Target: a density of 2.895 g/cm³ ± 0.006 g/cm³ for CaMgFeH6 (F-43m). Runs with PBEsol in VASP 6.6.1 vary the biaxial strain in the (110) plane until the target is met. Runs are possible only at -1.5, -0.75, 0, +0.75 and +1.5 %.

The first run, at +1.5 %, gives 2.802 g/cm³. The value so far is too low. Since stretching a crystal usually lowers its density, the next run uses +0.75 %. It gives 2.832 g/cm³.

By a straight line through the two latest runs, the target falls at about -0.83 %. The closest setting, -0.75 %, yields 2.894 g/cm³. The value falls within the tolerance. No further run is needed.